This memo tracks a search: for Sr2CuO3 (Immm), what share of Sr replaced by Pb brings the volume per atom to 15.26 Å³ within 0.03 Å³? Each run uses MACE-MPA-0 in MACE 0.3.16. For this study, runs are limited to 0, 25, 50, 75 and 100 %, with nothing in between.

The first run, at 100 %, gives 15.63 Å³. Run one was already at the end of the range, and the value was too high. That leaves one direction to go, so the next run used 75 %. Result: 15.44 Å³. The straight line through the two most recent runs hits the target around 51 %. At 50 %, the nearest available setting, we get 15.25 Å³. That is inside the tolerance, so the search stops here after three runs.